For CsGaS2 (C2/c), we ask which biaxial strain in the (001) plane gives a band gap of 3.962 eV, with a tolerance of 0.007 eV, and answer it with HSE06@PBE runs in GPAW. Before the calculations, the structures were relaxed using PBE. Runs can be performed at -2.4, -1.2, 0, +1.2 and +2.4 %, but not at any intermediate setting.

The first calculation, at 0 %, yields 4.036 eV. Too high so far. To see which way to move, we add a run at −2.4 %, giving 4.102 eV. The last two runs suggest, on a straight line, a setting of about +2.7 %. We use +2.4 % and get 3.957 eV. This matches the target of 3.962 eV within the tolerance, so the search ends.